## Controlling the mean nearest-neighbour distance of YSc3Ga2N6 (Pmm2) with the share of Sc replaced by Al

The task is to find the share of Sc replaced by Al that gives YSc3Ga2N6 (Pmm2) a mean nearest-neighbour distance of 2.13 Å within 0.01 Å. Each run is a PET-OMAD-S calculation in UPET. Calculations can only be done at 0, 33.3, 66.7 and 100 %.

At 0 %, the first calculation gives 2.18 Å. The opening run was at the limit of the settings and gave too high a value. All other settings are therefore on the same side, and 33.3 % came next. It returned 2.12 Å. This is close enough to 2.13 Å, and the search ends after two runs. An interpolation between the runs puts the exact value of 2.13 Å at roughly 27.8 %.